Task: find the biaxial strain in the (100) plane at which Cs2Ni3P2I2 (Fmm2) has an in-plane stress of -0.157 GPa (tolerance 0.030 GPa). Calculations are run with PET-OMAD-S in UPET 0.3.1. Only the settings -1, -0.5, +0.5 and +1 % are available for calculation.

The search begins at -1 %, which gives -0.303 GPa. Result so far: too low. It is known that more stretching needs more tensile stress. Accordingly, -0.5 % was run next and gave -0.144 GPa. This is within the tolerance, and the search ends.